At which biaxial strain in the (001) plane does the density of Co10B4TeC (I422) come to 8.72 g/cm³, within 0.01 g/cm³? Calculations with PBE in VASP 6.6.1 are used to answer this. Results can be obtained for -3, -2, -1 and 0 %, and for no setting in between or beyond.

At −1 %, the first calculation gives 8.63 g/cm³. The next run uses −2 % and gives 8.72 g/cm³. It was chosen because the value so far is too low and stretching a crystal usually lowers its density. The run at −2 % gives 8.72 g/cm³, which meets the target of 8.72 g/cm³ after two runs.